Fermi velocity of InTe (rock salt) as a function of pressure

For InTe (rock salt), we look for the pressure that gives a Fermi velocity of 10.176 ×10⁵ m/s within 0.070 ×10⁵ m/s. The Fermi velocity is calculated with PBE, using Elk. For this question, the set of allowed settings is fixed: 0, 1.5, 3, 4.5 and 6 GPa.

The first run, at 0 GPa, gives 9.171 ×10⁵ m/s. The result of the first run, made at the edge of the range of settings, was below the target. This leaves settings on one side only. Of these, 3 GPa is run next, with the result 9.992 ×10⁵ m/s. The direction was right, but the step was too small. A run at 4.5 GPa, further in the same direction, gives 10.325 ×10⁵ m/s. Here the search stops without success. The closest result is 10.325 ×10⁵ m/s, from 4.5 GPa. It is one of two neighbouring settings, 3 GPa and 4.5 GPa, whose results lie on either side of the target of 10.176 ×10⁵ m/s. Neither is within the tolerance. A straight line between these two results meets the target at about 3.8 GPa.